### Finding the biaxial strain in the (001) plane that gives WMoO6 (Pm) the wanted minimum direct gap

Task: find the biaxial strain in the (001) plane at which the minimum direct gap of WMoO6 (Pm) reaches 2.15 eV, within 0.04 eV. Each trial is an rVV10 calculation in the unnamed code. Runs can only be set up at the following settings: -3, -1.5, 0, +1.5 and +3 %.

A first calculation at 0 % yields 2.38 eV. With the result above the target and only one run done, the direction is unclear. A run at -1.5 % gives 2.17 eV. The target of 2.15 eV is now met within the tolerance, and the search is complete.